**Comparing crystals that contain zinc against a target density**

Calculations with PET-OMAD-S, run in UPET, are made one candidate at a time to find which of 10 crystals that contain zinc reaches a density of 6.7 g/cm³, within 0.1 g/cm³.

The table below lists the mean atomic mass of each candidate, which is already known.

| candidate | mean atomic mass (u) |
|---|---|
| Zn2PbSe2S (P-3m1) | 88 |
| Zn4SeS3 (Amm2) | 55 |
| ZnHgAsBr (R3m) | 105 |
| Mg3ZnSe4 (P-43m) | 57 |
| Zn4SO3 (P-43m) | 43 |
| ScZnInO4 (R3m) | 41 |
| Zn2BeSeS2 (P3m1) | 47 |
| ZnHgTeS (Pmm2) | 106 |
| LiZnH2 (P4/mmm) | 19 |
| YZnAu (I4mm) | 117 |

For crystals that contain zinc, earlier results suggest that the mean atomic mass and the density tend to rise together. Candidates with a higher mean atomic mass are therefore expected to have a higher density.

The first candidate is Zn4SO3, and its density comes out as 5.3 g/cm³. Since the value is too low, we turn to Mg3ZnSe4, with a higher mean atomic mass of 57 u. The result is 3.7 g/cm³. The result for Mg3ZnSe4 moved away from the target, against the rule of thumb, so the mean atomic mass does not account for everything. The search goes on. To bring the value up, the search moves to a higher mean atomic mass. With 106 u, ZnHgTeS is chosen, and it gives 6.7 g/cm³. This is the crystal that was sought, and no further candidates need to be checked.